# Setting the band gap of ZnSe (wurtzite) through the biaxial strain in the (0001) plane

The task is to find the biaxial strain in the (0001) plane at which ZnSe (wurtzite) has a band gap of 2.16 eV, within 0.01 eV. I use HSE06@PBE calculations in GPAW 26.7.0 for it. For the structures, I rely on relaxations done with PBEsol before the present calculations. The available runs cover 0, +1, +2 and +3 %, with nothing in between.

At 0 %, the first run comes out at 2.43 eV. The first run was made at an extreme of the available settings, and the value obtained was too high. Only the settings on one side therefore remain, and +1 % is taken next. It gives 2.40 eV. That is the right direction, but not yet far enough. At +3 %, further on, I get 2.16 eV. This lies within the tolerance, so I stop the search.